Among 11 crystals that contain oxygen, one was sought with a band gap of 1.249 eV, within 0.100 eV. The r2SCAN calculations, run in GPAW 26.7.0, took one candidate at a time.

For each candidate, the volume per atom was known from previous calculations. These values are collected in the following table.

\begin{tabular}{lrr}
\hline
candidate & structure & volume per atom (Å³) \\
\hline
HgNO3 & R3m & 13.919 \\
NaLaZr2O6 & Fm-3m & 13.893 \\
MgZn2O3 & P6\_3mc & 11.797 \\
SrTi2PbO6 & Fm-3m & 12.115 \\
Si2GeSnO8 & C2 & 15.030 \\
NbRhO4 & I4\_1md & 11.245 \\
Al3WMo2O12 & C2/m & 10.007 \\
Mg3SeO2 & P-3m1 & 12.758 \\
Ba2ZrSnO6 & P4/mmm & 14.479 \\
Ba2CaWO6 & I4/m & 14.925 \\
Ti2SiPbO6 & P4mm & 13.497 \\
\hline
\end{tabular}

This rule held for crystals that contain oxygen in earlier results: those with a larger volume per atom mostly had a larger band gap. It shaped the order of the search.

NaLaZr2O6 was calculated first. Its band gap came to 3.177 eV.

Too high, and the search moved to a smaller volume per atom, choosing MgZn2O3 (11.797 Å³), which gave 1.886 eV.

According to a linear estimate, the target corresponded to a volume per atom of about 10.763 Å³. The best match left was NbRhO4, at 11.245 Å³, giving 1.239 eV.

That was close enough to 1.249 eV, so this crystal was the one the search had been looking for. It took three runs.